Among 13 crystals of space group P3m1, we seek one whose minimum direct gap equals 1.05 eV within 0.08 eV, evaluating the candidates one after another with WC in GPAW 26.7.0. The table below gives the mean nearest-neighbour distance of each candidate, taken from earlier calculations.

```
candidate    mean nearest-neighbour distance (Å)
Zn2TeSe                                     2.49
GaSiCN                                      1.86
Al3AsP2                                     2.38
MgZnCdSe3                                   2.51
MgCd2Se3                                    2.60
MgCd2S3                                     2.48
AlIn2Sb3                                    2.73
Zn3CdSe2S2                                  2.40
ScAlGa2N4                                   1.96
ZnCdSeS                                     2.40
BeCdSeS                                     2.29
Mg3Zn3Se2S4                                 2.39
Ga6AsP5                                     2.38
```

Previous results for crystals of space group P3m1 suggest that their minimum direct gap mostly falls as the mean nearest-neighbour distance rises, being smaller where the mean nearest-neighbour distance is larger. This relation guided which candidates were tried.

For the first candidate, Zn2TeSe, the calculation gives 0.46 eV.

The result is below the target, so BeCdSeS, with a smaller mean nearest-neighbour distance of 2.29 Å, is calculated next and gives 1.00 eV.

Since this result lies within the tolerance, the crystal is the one sought, and no further candidates were needed.